Question: at which strain along [100] under uniaxial stress does the volume per atom of TiSiO4 (Cmmm) reach 9.49 Å³, within 0.01 Å³? Calculations with RPBE in GPAW are used to find out. We can set up runs at -2.25, -1.5, -0.75 and 0 % and at no other setting.

Beginning with -0.75 %, the value comes out at 9.58 Å³.

So far the value is too high. Known from physics: stretching a crystal usually gives it more volume. Next run uses -2.25 % and gives 9.49 Å³.

Close enough to 9.49 Å³. Stopped after two runs.